## Biaxial strain in the (0001) plane needed for a given density in LaIn2BiO6 (P-3m1)

The density of LaIn2BiO6 (P-3m1) is to be brought to 7.18 g/cm³, within 0.01 g/cm³, by varying the biaxial strain in the (0001) plane. Each run is a PET-OMat-S calculation in UPET 0.3.1. Only the settings -2.4, -1.6, -0.8 and 0 % are available for runs.

The search starts at 0 %, which gives 7.04 g/cm³. So far the value is too low, and stretching a crystal usually lowers its density. Hence the next run uses -0.8 %. Result: 7.08 g/cm³. The last two runs give a linear estimate of about -2.80 %. At -2.4 %, the nearest available setting, the result is 7.18 g/cm³. The result is close enough to 7.18 g/cm³, and the search is complete after three runs.